### Going through crystals of three elements to match an effective hole mass

The goal is to find, among 10 crystals of three elements, one with an effective hole mass of 2.3 mₑ to within 0.1 mₑ. We compute the effective hole mass candidate by candidate, using TPSS in Quantum ESPRESSO 7.5. One thing to keep in mind is that the structures were relaxed beforehand with a different method, r2SCAN. We can write down the band gap for each candidate, since earlier calculations already give it:

| candidate | structure | band gap (eV) |
|---|---|---|
| ZnSiN2 | Pna2_1 | 3.44 |
| BaMoS4 | I4_1/a | 1.22 |
| ZnBe2F6 | C222 | 6.57 |
| HfSiO4 | I4_1/amd | 5.69 |
| YTaO4 | P2/c | 4.23 |
| ScAlO3 | cubic perovskite | 1.65 |
| LaTaO4 | P2/c | 4.12 |
| ZnHgS2 | P6_3mc | 0.56 |
| Al2BN3 | P3m1 | 4.50 |
| KICl2 | R-3m | 2.28 |

So for crystals of three elements, earlier results say the band gap and the effective hole mass mostly rise together. A larger band gap tends to mean a larger effective hole mass, and we pick on that basis.

The first candidate is ZnSiN2, and it gives 1.2 mₑ. This undershoots. The search turns to HfSiO4, whose band gap is larger at 5.69 eV. The result is 2.3 mₑ. So the search is over, since this crystal is the one being looked for.